Calculations at the PBE level in Quantum ESPRESSO were used to locate the pressure at which Cd2HgSeS2 (P3m1) attains a mean nearest-neighbour distance of 2.578 Å, to within 0.002 Å. Runs can be carried out only at 0, 0.5, 1, 1.5 and 2 GPa, with no intermediate settings.

The search starts at 0 GPa with a result of 2.603 Å. So far the value is too high. It is known that pressure usually brings the atoms closer together, and the search therefore continues with 0.5 GPa, for which we obtain 2.594 Å.

The linear estimate based on the last two runs is about 1.39 GPa, and the closest setting that can be used, 1.5 GPa, gives 2.579 Å. Since this is within the tolerance, the search is complete after three runs.